# Locating a crystal with a given Debye temperature among crystals of space group F222

Among 10 crystals of space group F222, the one with a Debye temperature of 456 K, within 10 K, is sought. The Debye temperature is calculated for one candidate at a time, with PET-OMat-S in UPET.

For each candidate, mean nearest-neighbour distance has already been calculated. The results are given in the table.

```
candidate   mean nearest-neighbour distance (Å)
TiVGe4                                    2.605
VSiGe                                     2.521
TiTaSi2Ge2                                2.595
HfTiSi4                                   2.590
TiNbSi4                                   2.551
ZnCdBi4                                   2.894
Mg2ZnCd2Ni                                2.672
HfTiSi2Ge2                                2.638
TiTaSi4                                   2.549
ZnCdAs4                                   2.533
```

For crystals of space group F222, earlier results indicate that a larger mean nearest-neighbour distance mostly goes with a lower Debye temperature. The candidates are chosen with this in mind.

For TiNbSi4, taken first, a Debye temperature of 661 K is found. This is too high. So a crystal with a larger mean nearest-neighbour distance is taken next: HfTiSi2Ge2, with 2.638 Å. It gives 442 K. From a straight line through the last two results, about 2.632 Å is expected for the mean nearest-neighbour distance. TiVGe4 is nearest among those left, with 2.605 Å. It gives 461 K. This is the crystal that was looked for, and the search ends.